The task is to find which of 16 crystals of space group I4_1/a has a linear thermal expansion coefficient at 300 K of 7 ×10⁻⁶/K, within 1 ×10⁻⁶/K. The linear thermal expansion coefficient at 300 K is calculated for one candidate at a time with PBEsol in VASP 6.6.1.

Values of bulk modulus for the candidates, as obtained in earlier calculations, are collected below.

```
candidate  bulk modulus (GPa)
KTcO4                      22
SrWS4                      38
CaMoS4                     43
BiAsO4                    140
SnSiO4                    205
WPbO4                      75
HfGeO4                    236
BiPO4                     150
NaReO4                     29
SrWO4                      72
BiVO4                     138
BaWO4                      63
SrMoO4                     72
CaWO4                      82
CaSeO4                     85
RbTcO4                     20
```

For crystals of space group I4_1/a, earlier results indicate that the linear thermal expansion coefficient at 300 K is mostly smaller where the bulk modulus is higher. This trend is used to select the next candidate.

For the first candidate, CaMoS4, the linear thermal expansion coefficient at 300 K comes out as 13 ×10⁻⁶/K. Since the value exceeds the target, the search moves to a higher bulk modulus and takes SrMoO4 (72 GPa). Its result is 13 ×10⁻⁶/K. The result is too high. The next candidate therefore has a higher bulk modulus: CaSeO4, at 85 GPa, which gives 14 ×10⁻⁶/K. The value for CaSeO4 runs counter to the rule of thumb and moves away from the target. Factors other than the bulk modulus evidently contribute, and further candidates are examined. As the result lies above the target, BiAsO4 is chosen next for its higher bulk modulus of 140 GPa. It yields 9 ×10⁻⁶/K. A linear estimate from the last two results puts the target near a bulk modulus of 162 GPa. The nearest remaining candidate is BiPO4 (150 GPa), which yields 10 ×10⁻⁶/K. Contrary to expectation from the bulk modulus, the result for BiPO4 is further from the target. The search proceeds with the remaining candidates. With the value too high, the next choice is SnSiO4, whose bulk modulus of 205 GPa is higher. The calculation gives 7 ×10⁻⁶/K. With this result the target of 7 ×10⁻⁶/K is met within the tolerance, and the search among the crystals ends here.